**The biaxial strain in the (001) plane that gives Fe2Ni3Pt3 (C2/m) a chosen density**

Calculations with PBE, run in VASP, were used to find the biaxial strain in the (001) plane that brings the density of Fe2Ni3Pt3 (C2/m) to 13.440 g/cm³, allowing a deviation of 0.020 g/cm³. Calculations for this entry are available only at -1, 0, +1 and +2 %.

At -1 %, the starting point, the calculation yields 13.948 g/cm³. So far the result is too high. It is known that stretching a crystal usually lowers its density, so +1 % is the natural next step, and it gives 13.617 g/cm³. By a linear estimate from the last two runs, the target should lie near +2.1 %. Using the closest available setting, +2 %, gives 13.453 g/cm³. With this the result falls inside the tolerance, so no further runs are needed.

Below, the same runs are set out one per row, following the order in which they were made.

```
strain (%)  density (g/cm³)
-1                   13.948
1                    13.617
2                    13.453
```